Search among crystals that contain silicon for a given density

Among 9 crystals that contain silicon, one with a density of 2.5 g/cm³ within 0.1 g/cm³ is sought. PBE calculations in VASP 6.6.1, one candidate at a time.

Mean atomic mass, already known, for each candidate:

| candidate | structure | mean atomic mass (u) |
|---|---|---|
| BSi2N | P6/mmm | 20.25 |
| Sr3Si | P4/mmm | 72.74 |
| SiBi | rock salt | 118.53 |
| CoSi2 | I4/mmm | 38.37 |
| WSi4 | I4_1/amd | 59.24 |
| LuBeSi4 | P4/mmm | 49.39 |
| NiSi | rock salt | 43.39 |
| Rb2Si2B | I4/mmm | 47.58 |
| Si2P | P6/mmm | 29.05 |

Previous results for crystals that contain silicon mostly pair a higher mean atomic mass with a higher density, and candidates are chosen accordingly.

Starting with WSi4: density 5.9 g/cm³. The result is too high, which points to a lower mean atomic mass. The next candidate is therefore BSi2N, with a mean atomic mass of 20.25 u, and it gives 2.5 g/cm³. This crystal is the one looked for, and the search ends here.